For HfTi3O8 (Cm), the aim is a mean nearest-neighbour distance of 1.872 Å, within 0.001 Å. The biaxial strain in the (010) plane is varied, and each setting is calculated with PBEsol in SIESTA. Runs can be carried out at -1.2, 0, +1.2 and +2.4 %, and at no other setting.

Starting at 0 %, the calculation returns 1.878 Å. So far the value is too high. The relevant fact is that stretching a crystal usually moves its atoms apart. Accordingly, −1.2 % is tried next. Its result is 1.872 Å. With this value the target is reached within the tolerance. The search is complete.